# Which of the crystals of space group Fm-3m that contain oxygen has the wanted bulk modulus

The goal is a bulk modulus of 177.43 GPa, with a tolerance of 2.00 GPa, among 12 crystals of space group Fm-3m that contain oxygen. We work through them one by one with MACE-MPA-0+D3(BJ) calculations in MACE.

Earlier calculations give us the volume per atom for each candidate. They are collected here:

```
candidate  volume per atom (Å³)
SrCaSn2O6                13.422
Ba2BiSbO6                16.115
NaLiTa2O6                12.368
Ba2ZrPbO6                15.628
SrCaTi2O6                11.781
BaZr2PbO6                14.907
Sr2HfPbO6                14.616
Ba2SnPbO6                15.224
Sr2TiSnO6                12.744
BaCaZr2O6                14.681
Sr2ZrPdO6                13.283
SrTi2PbO6                12.184
```

The choice is guided by earlier results for crystals of space group Fm-3m that contain oxygen, in which a larger volume per atom mostly came with a lower bulk modulus.

We start with NaLiTa2O6, and its bulk modulus comes out at 194.46 GPa. We're over the target, so the next candidate should have a larger volume per atom. SrCaSn2O6 has 13.422 Å³, and it comes out at 153.05 GPa. A linear estimate from the last two results points to a volume per atom of roughly 12.801 Å³. So we take Sr2TiSnO6, whose volume per atom is 12.744 Å³, and get 162.43 GPa. So where does that leave us? Going by the results so far and the rule we used to steer the search, the crystal we want should have a volume per atom somewhere between 12.368 Å³ and 12.744 Å³. None of the candidates we haven't tried yet falls in that window. The closest we got was Sr2TiSnO6, at 162.43 GPa, so after three runs this is where the search ends without a match.